# Screening crystals that contain gallium for a target band gap

To find which of 11 crystals that contain gallium reaches a band gap of 1.6 eV within 0.1 eV, candidates are calculated in turn with PBE+rVV10L in VASP.

The mean nearest-neighbour distance of each candidate is already known from earlier calculations and is listed in the table below.

| candidate | mean nearest-neighbour distance (Å) |
|---|---|
| GaAs (zinc blende) | 2.478 |
| NbGa3 (I4/mmm) | 2.695 |
| Al2Ga3As5 (R3m) | 2.475 |
| Sc3GaSi (Pm-3m) | 2.681 |
| GaAlP2 (R3m) | 2.376 |
| GaAlAs2 (R3m) | 2.475 |
| GaN (zinc blende) | 1.964 |
| Al5Ga2InSb2As6 (Pm) | 2.509 |
| Ga3Sb2P (P3m1) | 2.534 |
| GaNi (CsCl type) | 2.517 |
| ZnCrGaFe (P4mm) | 2.569 |

Earlier results for crystals that contain gallium show that those with a larger mean nearest-neighbour distance mostly have a smaller band gap. This trend guides the choice of the next candidate.

1. The first calculation, for Al2Ga3As5, yields a band gap of 0.6 eV.
2. The result lies below the target, so the next choice is GaN, with a smaller mean nearest-neighbour distance of 1.964 Å. This gives 1.6 eV.

This crystal meets the requirement, and the search is complete after two runs.